Among 13 crystals of space group P4/nmm, one with a quasiparticle mass enhancement of 1.076, within 0.010, was sought. The quasiparticle mass enhancement was calculated for one candidate at a time with w2dynamics 1.1.5 on the bands of Quantum ESPRESSO 7.5 at the PBEsol+DMFT level. Prior to these calculations, the structures were relaxed with r2SCAN. The calculations assume a paramagnet at 600 K.

For each candidate, the maximum lasting d-shell moment was determined in earlier calculations. These values are listed in the following table.

```
candidate  max. lasting moment of a d shell (μB)
TiTa                                       0.313
TaV                                        0.409
TiCu                                       0.115
NbCrN                                      0.118
TiVN                                       0.168
TiVC                                       0.415
NiSiGe                                     0.025
WMoSi4                                     0.000
InMo                                       0.080
IrRu                                       0.121
AlCoGe                                     0.116
TiHg                                       0.408
TiCuW                                      0.083
```

Since, for crystals of space group P4/nmm, a larger maximum lasting d-shell moment has mostly been accompanied by a larger quasiparticle mass enhancement in earlier results, candidates are chosen with this in view. The calculations began with TiHg, whose quasiparticle mass enhancement came out as 1.392. A result above the target was obtained, so NiSiGe was selected, having a smaller maximum lasting d-shell moment of 0.025 μB. The calculation gave 1.078. This crystal meets the tolerance and is recorded as the result of the search, which required two runs.